Finding the biaxial strain in the (0001) plane that gives In2BiSb (R3m) a target strain normal to the plane

We determine, through calculations with PBEsol in VASP, the biaxial strain in the (0001) plane at which the strain normal to the plane of In2BiSb (R3m) equals -1.1 % within 0.1 %. Because the runs could be performed only at -1.6, -0.8, +0.8 and +1.6 %, the search for the wanted value is restricted to these settings.

At -0.8 %, the initial run gives 0.5 %. The value so far was too high. Because a crystal that is stretched in a plane usually gets thinner across it, the next run used +1.6 %, which gave -1.1 %. That is close enough to the target of -1.1 %, and the search is complete after two runs.